For AlGa2InP4 (Cm), we look for the biaxial strain in the (010) plane at which the in-plane stress equals -1.31 GPa to within 0.30 GPa. Each run uses GFN1-xTB in tblite. The setting can take the values -2, -1, +1 and +2 %, and runs at intermediate settings are not possible.

The first run, at +1 %, gives 1.35 GPa. Setting -1 % is tried next and gives -1.40 GPa. The choice follows from the last result being too high, since more stretching needs more tensile stress. The result is close enough to -1.31 GPa, and no further runs are needed.